For Co2NiRu2Si10 (Cm), which biaxial strain in the (001) plane brings the volume per atom to 13.639 Å³, within 0.010 Å³? We calculate it with PBEsol, using GPAW 26.7.0. The settings we can actually compute are 0, +1, +2 and +3 %, and no others.

At +1 % the result is 13.569 Å³. We are too low at the moment. We know that stretching a crystal usually gives it more volume. That points to +3 %, which gives 13.723 Å³. From the last two runs, a straight line gives about +1.9 %. Closest available is +2 %, which gives 13.632 Å³. That is inside the tolerance. No further runs are needed.